## The pressure at which Li2HfF6 (P-31m) reaches a target minimum direct gap

The question here is which pressure gives Li2HfF6 (P-31m) a minimum direct gap of 7.805 eV, within 0.006 eV. We calculate the minimum direct gap with vdW-DF3-opt2, using Quantum ESPRESSO. Only the settings 0, 3, 6 and 9 GPa are open to us for calculations.

We begin with a run at 0 GPa, which gives 7.723 eV. I start at one end of the range, and the result falls short. This leaves settings on one side only. With 6 GPa, the value becomes 7.788 eV. The last step goes in the right direction but not far enough, so we move on to 9 GPa. This gives 7.818 eV. The target of 7.805 eV lies between the results for 6 GPa and 9 GPa, two neighbouring settings, but neither result falls within the tolerance. The closest is 9 GPa, with 7.818 eV. A straight line between the two results reaches the target at about 7.7 GPa.